**Finding the pressure that gives PtRu9 (P-6m2) the wanted volume per atom**

Calculations with SevenNet at the SevenNet-l3i5 level are employed to determine the pressure at which the volume per atom of PtRu9 (P-6m2) equals 14.087 Å³ within 0.010 Å³. It should be kept in mind that the available settings are limited to 0, 1.5, 3 and 4.5 GPa.

Starting at 0 GPa, one obtains 14.155 Å³. The result so far was too high, and since pressure lowers the volume per atom, the next run used 1.5 GPa, which gave 14.085 Å³.

As this result falls within the tolerance around the target of 14.087 Å³, the search stopped at this point. Interpolated between the runs, the setting for a value of precisely 14.087 Å³ is about 1.46 GPa.